Biaxial strain in the (0001) plane as a control on the in-plane stress of Ge7Sn (P3m1)

The task was to find the biaxial strain in the (0001) plane that brought the in-plane stress of Ge7Sn (P3m1) to 3.261 GPa, within 0.300 GPa. Calculations were done with GFN1-xTB in tblite. The available runs covered -3, -1.5, +1.5 and +3 % and no other settings.

Starting at -1.5 %, we obtained -1.875 GPa.

The value was too low. Since more stretching needs more tensile stress, the next run used +1.5 %, which gave 1.622 GPa.

A linear estimate from the last two runs put the target near +2.9 %, so we ran at +3 %, the closest setting available. It gave 3.191 GPa.

The value was within the tolerance, which ended the search.